Which of 12 crystals of space group P3m1 that contain nitrogen has a formation energy of -1.0330 eV/atom, within 0.0500 eV/atom? We answer this one candidate at a time. Each calculation uses PBE in VASP 6.6.1. From earlier calculations we have the following volumes per atom.

```
candidate	volume per atom (Å³)
Al3InB2N6	9.944
EuSnSbN	24.667
ZrHfSiN3	10.614
TiRu3CN3	10.405
NbSiN2	11.133
TaWN	12.997
W2MoN3	11.890
Al4InBN6	10.734
Sc2Ga3InN6	10.923
Al3BN4	9.534
HgSiBiN	23.760
AlGa3As2N2	17.253
```

We limit the rule to crystals of space group P3m1 that contain nitrogen. For these, earlier results show that a larger volume per atom mostly means a higher formation energy. The next candidate is chosen accordingly.

Al3BN4 is calculated first. Its formation energy is -1.1196 eV/atom.

Too low. The next candidate needs a larger volume per atom. We take ZrHfSiN3, at 10.614 Å³. The result is -1.0098 eV/atom.

-1.0098 eV/atom is close enough to -1.0330 eV/atom. So ZrHfSiN3 is the answer, found after two runs.